### A crystal with a chosen transverse speed of sound from among crystals of space group C2/m that contain palladium

Which of 13 crystals of space group C2/m that contain palladium has a transverse speed of sound of 2.84 km/s, within 0.05 km/s? Calculations with MACE-MPA-0 in MACE answer this, one candidate at a time.

Earlier calculations provide the mean nearest-neighbour distance for every candidate, as collected below.

| candidate | mean nearest-neighbour distance (Å) |
|---|---|
| Pd2Pt3 | 2.7865 |
| Co3Pd2 | 2.5427 |
| Ni3Pd2 | 2.5484 |
| Co3Pd2Si10 | 2.3206 |
| Pd3PtSi8 | 2.4056 |
| Co5Pd2 | 2.4833 |
| Pd2RhIr | 2.7401 |
| Pd2W3Si4 | 2.5281 |
| Fe3Pd | 2.5749 |
| Co6Pd | 2.4742 |
| Co3Pd | 2.4787 |
| Fe2CoNi4Pd | 2.5482 |
| Fe4NiPd2Pt | 2.6360 |

Earlier results for crystals of space group C2/m that contain palladium show that those with a larger mean nearest-neighbour distance mostly have a lower transverse speed of sound. This guides the choice among the candidates.

A first calculation, for Co6Pd, gives 3.18 km/s. The value is above the target, and the next candidate is therefore Fe3Pd, whose mean nearest-neighbour distance of 2.5749 Å is larger. Its result is 2.03 km/s. A straight line through the last two results puts the target at a mean nearest-neighbour distance of about 2.5040 Å. Of the candidates left, Co5Pd2 comes nearest, with 2.4833 Å, and it gives 2.86 km/s. The value lies within the tolerance, so this is the crystal the search was meant to find.